We searched 10 crystals that contain tantalum for a formation energy of -2.23 eV/atom (within 0.10 eV/atom). The formation energy of each candidate was computed in turn with vdW-DF in SIESTA 5.4.2. We start from the volume per atom values of the candidates, which earlier calculations have already provided.

| candidate | structure | volume per atom (Å³) |
|---|---|---|
| ScTa5 | P-62m | 19.61 |
| TaZnO3 | cubic perovskite | 12.92 |
| ZrTa2CN2 | Cm | 12.77 |
| YTaO4 | C2/c | 12.98 |
| TaRuW2 | F-43m | 16.50 |
| Li2TaNbO6 | R-3 | 11.16 |
| ScTaPb2O6 | Amm2 | 14.67 |
| TaNb | P2_1/m | 18.70 |
| Li2TaMn3O8 | C2/m | 11.49 |
| TaNbW2 | F-43m | 17.39 |

We are guided by earlier results for crystals that contain tantalum, in which a larger volume per atom mostly came with a higher formation energy.

1. For Li2TaMn3O8, the first candidate, we obtain -2.39 eV/atom.
2. This is too low, so we turn to a crystal with a larger volume per atom: TaZnO3, whose volume per atom is 12.92 Å³. It gives -2.26 eV/atom.

That result lies within the tolerance, which makes this crystal the one sought. The search took two runs in total.